We are looking for a crystal among 8 crystals that contain tin whose band gap is 1.542 eV to within 0.100 eV. The band gap is calculated for one candidate after another, using PBE in Quantum ESPRESSO 7.5. Before these calculations, the structures had been relaxed with another method, LDA. The table below gives the known mean atomic mass of each candidate.

```
candidate           mean atomic mass (u)
Co2NiSn6 (P-3m1)                   98.76
ZrHfNi2Sn2 (R3m)                  104.09
CaSnO3 (Pnma)                      41.36
Ru2SnPbO6 (P4/mmm)                 62.40
HfSiGeSnO8 (I-4m2)                 43.83
SnPb3 (P3m1)                      185.08
AgAu2Sn (P-6m2)                   155.13
Cu3Ag3Sn2 (Pm)                     93.96
```

Earlier results for crystals that contain tin show that those with a higher mean atomic mass mostly have a smaller band gap. We used this to guide our choice of candidates.

1. The first candidate is Ru2SnPbO6, and its band gap comes out as 0.000 eV.
2. The result is below the target. Following the rule of thumb, we turn to a lower mean atomic mass and try CaSnO3 (41.36 u), which gives 2.885 eV.
3. If the result changes linearly with the mean atomic mass through the last two points, the target lies at about 51.15 u. We therefore take HfSiGeSnO8, whose mean atomic mass of 43.83 u is the closest left, and get 2.596 eV.

In all, three runs were made. Read together with the rule behind the search, their results put the mean atomic mass of the wanted crystal between 43.83 u and 62.40 u. No remaining candidate has a mean atomic mass in that range, so the search ends without a result. The closest was HfSiGeSnO8, at 2.596 eV.